Which of 12 crystals that contain niobium has a density of states near the Fermi level of 0.815 states/eV per atom, within 0.020 states/eV per atom? The density of states near the Fermi level is calculated with PBEsol in VASP 6.6.1, one candidate at a time. Earlier calculations give the mean nearest-neighbour distance of each candidate, listed below.

| candidate | mean nearest-neighbour distance (Å) |
|---|---|
| NbInO2 (R-3m) | 2.328 |
| NbAl2Ir (P4/mmm) | 2.754 |
| Nb2MoN3 (P-6m2) | 2.193 |
| TaNbSi2 (Pmm2) | 2.646 |
| Nb2Mo (I4/mmm) | 2.757 |
| Ba2NbSnO6 (I4/m) | 2.167 |
| NbSnO4 (R-3m) | 2.120 |
| HfTaNbSi3 (I4mm) | 2.561 |
| TiNbO4 (P-4m2) | 1.961 |
| Ta3NbRu4 (I4/mmm) | 2.700 |
| Nb2W3 (I4/mmm) | 2.755 |
| Nb2SnS (Imm2) | 2.559 |

Within crystals that contain niobium, earlier results link a larger mean nearest-neighbour distance to a higher density of states near the Fermi level in most cases. Candidates are chosen with this in mind. First, TiNbO4 is calculated. Its density of states near the Fermi level is 0.705 states/eV per atom. That is too low, so a crystal with a larger mean nearest-neighbour distance comes next: Ba2NbSnO6, with a mean nearest-neighbour distance of 2.167 Å. It gives 0.185 states/eV per atom. Contrary to the rule of thumb, Ba2NbSnO6 lies further from the target than the previous candidate. The mean nearest-neighbour distance evidently does not decide the outcome alone, and the search goes on. Since the value is below the target, the next candidate has a larger mean nearest-neighbour distance: Nb2Mo at 2.757 Å, giving 0.816 states/eV per atom. The search therefore ends: this is the crystal sought.